Goal: a mean nearest-neighbour distance of 2.4408 Å for ZnSe (zinc blende), within 0.0007 Å, by choosing the biaxial strain in the (111) plane. Method: PBEsol, run in GPAW 26.7.0. Runs are available only at -1, 0, +1 and +2 %.

The starting point is +2 %. There the value is 2.4426 Å. So far the value is too high. We know that stretching a crystal usually moves its atoms apart. The search therefore moves to +1 %. The result is 2.4408 Å. The target was 2.4408 Å. This result lies within the tolerance, so we stop after two runs.